### Picking a crystal by density from crystals of two elements

I look among 12 crystals of two elements for one with a density of 4.540 g/cm³, to within 0.400 g/cm³. Each candidate is calculated in turn with PBEsol in VASP.

Known mean atomic mass of each candidate:

```
candidate	structure	mean atomic mass (u)
PbF2	CdI2 type	81.7
BiS	zinc blende	120.5
TlAu	P4/mmm	200.7
GaP	zinc blende	50.3
FeAu	R-3m	126.4
Ca3Mg	P-6m2	36.1
CoPd	R-3m	82.7
WO2	P4_2/mnm	71.9
TaSi3	Cu3Au type	66.3
BaS	WC type	84.7
Si7Ge9	P1	53.1
Ti3Ta	Fm-3m	81.1
```

In earlier results for crystals of two elements, mean atomic masses and densities mostly rise together, a higher mean atomic mass with a higher density. That guides which candidate I try. I start with BiS: 6.022 g/cm³. Since the value is too high, I pick BaS, whose mean atomic mass is lower at 84.7 u. Result: 4.424 g/cm³. This crystal meets the target of 4.540 g/cm³, and the search is over.